To find a longitudinal speed of sound of 8.720 km/s, within 0.200 km/s, among 10 crystals that contain yttrium, we calculate the longitudinal speed of sound of single candidates in turn, with PET-OMat-S in UPET 0.3.1. Below is the volume per atom of each candidate, taken from earlier calculations.

<table>
<tr><th>candidate</th><th>structure</th><th>volume per atom (Å³)</th></tr>
<tr><td>GdYSb2</td><td>R-3m</td><td>30.39</td></tr>
<tr><td>YMgGe</td><td>P6_3/mmc</td><td>21.82</td></tr>
<tr><td>Li2Y2MgSn</td><td>P-6m2</td><td>24.35</td></tr>
<tr><td>YSc4N5</td><td>I4/mmm</td><td>12.24</td></tr>
<tr><td>YScGaN3</td><td>P3m1</td><td>11.99</td></tr>
<tr><td>SrYMg4</td><td>P6_3mc</td><td>28.22</td></tr>
<tr><td>YFeBi2O6</td><td>R3</td><td>14.48</td></tr>
<tr><td>YSc8AlGa2N12</td><td>C2/m</td><td>11.33</td></tr>
<tr><td>Y3Sc4N7</td><td>C2/m</td><td>12.92</td></tr>
<tr><td>Y2Sc3InN6</td><td>C2/m</td><td>12.84</td></tr>
</table>

For crystals that contain yttrium, earlier results suggest that volume per atom and longitudinal speed of sound mostly move in opposite directions. A candidate with a larger volume per atom is therefore likely to have a lower longitudinal speed of sound, and we choose accordingly.

The first candidate is Li2Y2MgSn, and its longitudinal speed of sound comes out as 4.270 km/s. This is too low, so we turn to a crystal with a smaller volume per atom: YSc8AlGa2N12, whose volume per atom is 11.33 Å³. It gives 8.724 km/s. That is close enough to the target of 8.720 km/s, so this crystal is our answer.